**Finding the share of S replaced by Te that gives MoSeS (single layer) a chosen lattice parameter b**

The question: at which share of S replaced by Te does the lattice parameter b of MoSeS (single layer) reach 5.84 Å, within 0.01 Å? Calculations with PBEsol in VASP 6.6.1 answer it. Runs are available only at 0, 25, 50, 75 and 100 %.

First run: at 75 %, the result is 5.76 Å. Too low so far. We cannot yet tell which way to move. The second run, at 25 %, yields 5.61 Å. We moved in the wrong direction. The next setting, 100 %, lies on the other side. The result is 5.84 Å. The target was 5.84 Å. This result lies within the tolerance, so we stop after three runs.